For Na2ScBiSb (P4/nmm) I look for the pressure that brings the density to 4.62 g/cm³, give or take 0.02 g/cm³, using PBEsol in GPAW. Runs are possible at 0, 0.5, 1, 1.5 and 2 GPa only, so I have to work with those points.

Starting point: 1 GPa, giving 4.82 g/cm³. The last result is too high, and pressure raises the density. I therefore chose 0.5 GPa as the next setting. Result: 4.72 g/cm³. Drawing a straight line through the last two results, I expect the target near 0.00 GPa. I run the closest setting, 0 GPa, and get 4.63 g/cm³. The result matches the target of 4.62 g/cm³ closely enough, so I end the search.